Calculations at the PET-OMAD-S level with UPET 0.3.1 were used to find the strain along [001] under uniaxial stress for which the mean nearest-neighbour distance of CuAu (P4/mmm) equals 2.688 Å to within 0.002 Å. The available settings are restricted to -3, -1.5, 0, +1.5 and +3 %.

A first run at 0 % gave 2.678 Å. The value obtained so far was too low. Since stretching a crystal usually moves its atoms apart, the search moved to +3 %, which gave 2.696 Å. A linear estimate from the previous two runs suggests +1.7 %. Accordingly, +1.5 % was chosen as the nearest available setting, yielding 2.687 Å. The target of 2.688 Å is thus met within the tolerance, and the search was concluded after three runs.